Goal of this workflow: a Fermi velocity of 2.57 ×10⁵ m/s (within 0.01 ×10⁵ m/s) for TiH (P4_2/mmc), reached by adjusting the pressure. Each run is an LDA calculation in Quantum ESPRESSO 7.5. You can choose from 0, 2.5, 5, 7.5 and 10 GPa. Other settings cannot be run.

Running at 0 GPa first, we obtain 2.53 ×10⁵ m/s. With the first run at the end of the range already too low, every remaining candidate lies on one side. The workflow picks 5 GPa and obtains 2.62 ×10⁵ m/s. Going by a straight line through the two latest results, the target should be at roughly 2.2 GPa. So we take 2.5 GPa, the nearest available, and obtain 2.57 ×10⁵ m/s. The result falls within the tolerance, which completes the search.